Using VASP 6.6.1 with r2SCAN+rVV10, the minimum direct gap is calculated for one candidate at a time, to find which of 9 crystals that contain aluminium has a value of 4.66 eV, within 0.07 eV. Before these calculations, the crystal structures were relaxed with PBE+D3(BJ), which is another method.

The mean atomic mass of each candidate is already known and is listed in the table below.

| candidate | structure | mean atomic mass (u) |
|---|---|---|
| LiAlBrN | R3m | 32 |
| AlB7N8 | Cmm2 | 13 |
| HfZnAl2O6 | P-3m1 | 39 |
| Al2BiPO8 | P222 | 35 |
| InAlN2 | P-6m2 | 42 |
| AlGa2N3 | P-6m2 | 35 |
| AlB5As6 | P-6m2 | 44 |
| AlCuF4 | Cmmm | 28 |
| AlAuSeS | Pmm2 | 84 |

Earlier results for crystals that contain aluminium show that those with a higher mean atomic mass mostly have a lower value of the minimum direct gap. This was used to guide the choice of candidates.

The first candidate is Al2BiPO8, and its minimum direct gap comes out as 2.10 eV. The result lies below the target, so AlB7N8 is tried next, as its mean atomic mass is lower (13 u). It gives 4.66 eV. This result is close enough to the target of 4.66 eV, so the search ends with this crystal after two runs.